# The density of Al3InN4 (P3m1) as a function of pressure

We ask at which pressure the density of Al3InN4 (P3m1) reaches 4.712 g/cm³, within 0.020 g/cm³. PBEsol calculations in VASP 6.6.1 answer this. Calculations are available only at 0, 5, 10 and 15 GPa.

The search begins at 0 GPa, with a result of 4.487 g/cm³.

So far the value is too low. The next setting is 10 GPa, chosen because pressure raises the density. It gives 4.719 g/cm³.

It matches the target of 4.712 g/cm³ within the tolerance. No further runs are needed.